### The shear modulus of crystals of three elements and the search for a given value

Among 12 crystals of three elements, I looked for one with a shear modulus of 49.4 GPa, within 3.0 GPa, calculating the shear modulus with PET-OMat-S in UPET for one candidate at a time.

The following table gives the volume per atom of the candidates, taken from earlier calculations.

```
candidate  structure  volume per atom (Å³)
SrEu3O4        Pm-3m                  16.7
VRuSi          P-62m                  13.7
Zr4ZnPt         C2/m                  20.3
Al5Ga2N7         R3m                  11.0
HfCr4C5         R-3m                   9.2
Ta6GeSn         Pm-3                  18.2
TiAl2Pt       P4/mmm                  15.5
HfSnS4        P2_1/c                  22.9
Mn4Fe5Pt      P4/mmm                  11.7
Na5I2Cl3        C2/m                  27.9
MnFeP2            Cc                  11.7
CoNiF4          Cmmm                  11.8
```

To choose the next candidate, I relied on earlier results for crystals of three elements: those with a larger volume per atom mostly show a lower shear modulus.

The search began with SrEu3O4, which gave 64.0 GPa. To bring the value down, the next crystal needed a larger volume per atom. I took Ta6GeSn, with 18.2 Å³, and the result was 50.3 GPa. This crystal is therefore the one sought, found after two runs.